In this example we have 11 crystals that contain gallium and want to find one whose band gap is 1.19 eV, within 0.20 eV. The band gap is calculated for one candidate at a time, using HSE06 in VASP. It is important to know that the atomic positions and cell shapes came from an earlier relaxation with r2SCAN. To guide the search, we use the mean atomic mass, which is already known for every candidate and is listed in the following table.

```
candidate    structure  mean atomic mass (u)
GaIn3N4             Pm                  58.8
Ga2In2Te3Se       Fmm2                 103.9
Ga7Sb2As4P         R3m                  75.9
Al2GaInS6           R3                  43.1
Sc2AlGaN4         P3m1                  30.3
ScGaIn2O6        P-6m2                  44.0
Ga2InSbAs2        P3m1                  87.6
Ga2SbAs          P-6m2                  84.0
AlGaInN3          I4mm                  42.3
GaCuO2            R-3m                  41.3
GaAl3N4             Pm                  25.8
```

We can let earlier results guide the search. Among crystals that contain gallium, those with a higher mean atomic mass have mostly shown a smaller band gap.

A first calculation for ScGaIn2O6 gives 3.54 eV. To bring the value down toward the target, we pick a crystal with a higher mean atomic mass, namely Ga7Sb2As4P with 75.9 u. It yields 0.44 eV. The result is too low. Following our rule, we turn to GaIn3N4, which has a lower mean atomic mass of 58.8 u, and obtain 1.03 eV. So this is the crystal we were looking for, with a result close enough to 1.19 eV. The search took three runs.